The question is which of 10 crystals that contain barium has a longitudinal speed of sound of 3.3 km/s, within 0.1 km/s. The longitudinal speed of sound is calculated for one candidate at a time with r2SCAN in the unnamed code. Here is the volume per atom for each candidate, taken from earlier calculations:

```
candidate      structure  volume per atom (Å³)
Ba2SrCaLi4Bi4       C2/m                 30.43
BaZrSe3             Pnma                 27.92
BaClF             P4/nmm                 23.42
BaSrCa2Sb2O         Imm2                 29.96
BaNbSbO6            P312                 15.81
Ba2AgSbO6           I4/m                 14.60
BaAlSi             P-6m2                 27.90
BaSrCu2Ge6          Amm2                 20.58
BaBe3O4            P-62c                 10.79
BaSrLi2Bi2         P-3m1                 31.50
```

Earlier results for crystals that contain barium suggest that a larger volume per atom usually goes with a lower longitudinal speed of sound, and we use that to guide the choice.

First up is BaSrCu2Ge6, and its longitudinal speed of sound is 4.3 km/s. Since the result is too high, I moved to a crystal with a larger volume per atom, namely BaAlSi (27.90 Å³), which gives 5.2 km/s. The result for BaAlSi moved away from the target, against the rule of thumb, so the volume per atom is not the only thing that matters here. Since the result is too high, I moved to a crystal with a larger volume per atom, namely Ba2SrCaLi4Bi4 (30.43 Å³), which gives 3.3 km/s. With 3.3 km/s, Ba2SrCaLi4Bi4 is within tolerance, and the search stops after three runs.